For TiO2 (P6_222), the share of Ti replaced by Sn is varied until the density equals 2.7 g/cm³ within 0.1 g/cm³. Each run is a PBE calculation in CP2K. The set of permitted settings is 0, 33.3, 66.7 and 100 %. Runs outside this set are not possible.

The first run, at 0 %, gives 2.2 g/cm³.

Result of the first run, made at an extreme setting: too low. This leaves settings on one side only. 33.3 % is run next and gives 2.7 g/cm³. This is within tolerance of the target, and the search ends.